A density of 3.784 g/cm³, to within 0.300 g/cm³, is sought among 8 crystals of three elements. Each candidate in turn is calculated with MS2 in GPAW. Known values of mean atomic mass for the candidates are as follows.

```
candidate     structure  mean atomic mass (u)
Pb3Te2Se          P-3m1                 159.3
NaLaSe2            R-3m                  80.0
ZrRhAs     half-Heusler                  89.7
Hf3CN2            P-3m1                  95.9
LiMgSn     half-Heusler                  50.0
HfRhAs     half-Heusler                 118.8
TiRhAs     half-Heusler                  75.2
SiGeO4            F-43m                  27.5
```

Among crystals of three elements, a higher mean atomic mass has mostly gone with a higher density in earlier results, and the choice of candidates is guided by this.

The search starts with Hf3CN2, which gives 13.529 g/cm³. Too high, so the search moves to a lower mean atomic mass. SiGeO4, at 27.5 u, yields 2.376 g/cm³. On a straight line through the two latest results, the target corresponds to a mean atomic mass of about 36.1 u. Among the remaining candidates LiMgSn is nearest, with 50.0 u. Its value is 3.869 g/cm³. LiMgSn meets the target with 3.869 g/cm³.